**Adjustment of the volume per atom of Sr2ZrSnO6 (I4/m) through the biaxial strain in the (001) plane**

For Sr2ZrSnO6 (I4/m), the biaxial strain in the (001) plane is sought at which a volume per atom of 13.9 Å³ is obtained, with a tolerance of 0.1 Å³. All runs were carried out with PET-MAD-S 1.6 in UPET. The settings accessible to the calculations are restricted to -0.75, 0, +0.75 and +1.5 %.

A first run at 0 % gives 13.6 Å³. It is known that stretching a crystal usually gives it more volume. With the value so far too low, +0.75 % was therefore calculated next, giving 13.7 Å³. The previous step went in the right direction but not far enough. The next calculation is therefore performed further on, at +1.5 %, and gives 13.9 Å³. This result meets the target within the tolerance. The search was accordingly concluded, three runs having been made in all.